**Target volume per atom of ZnO (P4_2/mnm): scan in biaxial strain in the (001) plane**

Calculations with VASP 6.6.1 at the PBEsol level are used to find the biaxial strain in the (001) plane at which ZnO (P4_2/mnm) has a volume per atom of 12.643 Å³ ± 0.020 Å³. Calculations are available only at 0, +1, +2 and +3 %.

A first calculation at +1 % gives 12.527 Å³.

Value so far: too low. Physically, stretching a crystal usually gives it more volume. The search therefore moves to +2 %, with the result 12.645 Å³.

The result matches 12.643 Å³ within the tolerance. The search ends after two runs.

Interpolation between runs places exactly 12.643 Å³ at about +1.98 %.